**Search over biaxial strain in the (0001) plane for the mean nearest-neighbour distance of MgZn2CdS4 (P3m1)**

For MgZn2CdS4 (P3m1), the biaxial strain in the (0001) plane giving a mean nearest-neighbour distance of 2.386 Å, within 0.001 Å, was sought. The runs used SevenNet-0 in SevenNet. Runs were available for -2, -1, 0, +1 and +2 %, and only for these.

The run at 0 % came first and yielded 2.400 Å.

The result up to this point was too high, and stretching a crystal usually moves its atoms apart. The search accordingly moved to -2 %, where the value was 2.386 Å.

That met the target: at -2 %, the result was 2.386 Å, after two runs in all.